**Finding a wanted band gap among crystals that contain nitrogen**

The task is to find which of 15 crystals that contain nitrogen has a band gap of 1.079 eV, within 0.100 eV. The band gap is calculated for one candidate at a time, with r2SCAN+D3(BJ) in the unnamed plane-wave code. The mean nearest-neighbour distance of every candidate is known from earlier calculations. It is listed below.

```
candidate           mean nearest-neighbour distance (Å)
Ga2In2AsN3 (P3m1)                                 2.076
H5C5N3O (P-1)                                     1.145
Nb5CN4 (R-3m)                                     2.189
B2SbN (Amm2)                                      1.722
B2PN (Amm2)                                       1.577
YSc2Ga2N5 (Imm2)                                  2.171
Y3Sc4N7 (C2/m)                                    2.260
SiCN2 (Pmn2_1)                                    1.534
Ga3PN2 (Amm2)                                     2.003
H10C14SNO (P2_1/c)                                1.174
Au2C2SN2O (Pm)                                    1.447
H4CSN2 (Pnma)                                     1.141
Al4GaN5 (R-3m)                                    2.024
AlGa2N3 (Cm)                                      1.908
NbN (NiAs type)                                   2.202
```

The candidates are crystals that contain nitrogen. For such crystals that contain nitrogen, earlier results link a larger mean nearest-neighbour distance with a smaller band gap in most cases. The choice relies on this link.

The opening candidate is H5C5N3O, with a result of 2.525 eV. The result is too high. Next comes B2PN, with a larger mean nearest-neighbour distance of 1.577 Å. Its value is 1.129 eV. The match is found. The search ends here, after two runs.